Which of the films with (010) faces has the wanted band gap

Goal: among 8 films with (010) faces, find one whose band gap is 2.024 eV within 0.100 eV. Calculations use LDA in Quantum ESPRESSO 7.5, one crystal at a time.

For each candidate, the mean nearest-neighbour distance is known from earlier calculations:

```
candidate,crystal structure,film,mean nearest-neighbour distance (Å)
Ga3AlN4(010),Cm,6.3 Å,1.837
TiO2(010),Pnma,5.5 Å,1.796
Pb2SeS(010),C2/m,10.5 Å,2.844
MnCoSi(010),Pnma,5.3 Å,2.269
ZrO2(010),P2_1/c,10.4 Å,2.021
RuReW2(010),–,"9 Å, Ru at the surface",2.605
ZrTiO4(010),Pc,14.8 Å,1.901
Fe3CoNiPd(010),Amm2,3.6 Å,2.369
```

In films with (010) faces, a smaller band gap mostly goes with a larger mean nearest-neighbour distance, according to earlier results. This guides the search. The search begins with ZrTiO4(010). The result is 2.698 eV. The value is above the target. We move to a larger mean nearest-neighbour distance and try MnCoSi(010) (2.269 Å), which gives 0.000 eV. A line through the last two points suggests a mean nearest-neighbour distance of roughly 1.993 Å. Among those left, ZrO2(010) is closest at 2.021 Å and gives 2.058 eV. The result meets the target of 2.024 eV, so this is our crystal.